The formation energy across crystals that contain molybdenum and the search for a target value

The target is a formation energy of −0.374 eV/atom, within 0.030 eV/atom, among 11 crystals that contain molybdenum. We evaluate the candidates singly with PBE in VASP 6.6.1. Each candidate comes with a known mean atomic mass, listed below.

| candidate | mean atomic mass (u) |
|---|---|
| NiMoB (Pnma) | 55.2 |
| MoS3O12 (R-3) | 24.0 |
| ZrCo6Mo (Pmm2) | 67.6 |
| Ta3Mo5Si8 (Pmm2) | 78.0 |
| WMoO4 (P2/c) | 57.3 |
| Ti2NbMoSi8 (Pmm2) | 42.4 |
| NbMo2Ge6 (C222) | 80.1 |
| Hf2Mo3N5 (I4/mmm) | 71.5 |
| WMo4 (I4/mmm) | 113.5 |
| MoSBr (F-43m) | 69.3 |
| Fe5W3Mo2P6 (Cm) | 75.5 |

The choice follows a trend in earlier results for crystals that contain molybdenum: a higher mean atomic mass usually comes with a higher formation energy.

1. Ta3Mo5Si8 comes first and gives −0.260 eV/atom.
2. Since the value lies above the target, we choose a lower mean atomic mass and calculate Fe5W3Mo2P6 (75.5 u), which gives −0.219 eV/atom.
3. With Fe5W3Mo2P6, the value moves away from the target despite the rule of thumb. The mean atomic mass is thus not the only factor, and we go on. Since the value lies above the target, we choose a lower mean atomic mass and calculate ZrCo6Mo (67.6 u), which gives −0.077 eV/atom.
4. Contrary to the rule of thumb, ZrCo6Mo takes the value further from the target. The mean atomic mass alone does not decide the outcome, and we continue. Since the value lies above the target, we choose a lower mean atomic mass and calculate NiMoB (55.2 u), which gives −0.395 eV/atom.

It is the crystal the search is after, so no further candidate is checked.